With MS2 in VASP, 10 films that contain sulfur are calculated one at a time until an electron affinity within 0.10 eV of 4.24 eV is found. The structures used here come from an earlier relaxation carried out with PBEsol.

Earlier calculations give the following values of band gap for the candidates.

```
candidate        crystal structure                     film  band gap (eV)
K4SeC4S3N4(010)                  –  13 Å, Se at the surface           4.48
Sn2SeS(11-20)                 R-3m                    4.1 Å           1.39
SiS2(110)                    I-42d                   11.4 Å           2.78
K4TeC4S3N4(010)                  –  13 Å, Te at the surface           4.04
KLiZnS2(100)                 I-4m2                    7.8 Å           3.13
Si5S2O8(001)                     –    9 Å, S at the surface           3.36
SnS(010)                      Pnma                    6.0 Å           0.68
KCSN(010)                        –   13 Å, S at the surface           4.61
In2SeS(100)                 Pmn2_1                    8.1 Å           1.18
MgS(001)                 rock salt                   12.9 Å           3.28
```

The choice is guided by earlier results for films that contain sulfur: in most of them, a larger band gap is accompanied by a smaller electron affinity.

Candidate 1: K4SeC4S3N4(010). Result: 1.58 eV. The result falls short of the target. The next candidate therefore has a smaller band gap: Sn2SeS(11-20) (1.39 eV), which gives 3.64 eV. Too low. Moving to a smaller band gap, the search takes SnS(010), whose band gap is 0.68 eV, and obtains 4.29 eV. That identifies the crystal in question, and the search stops here.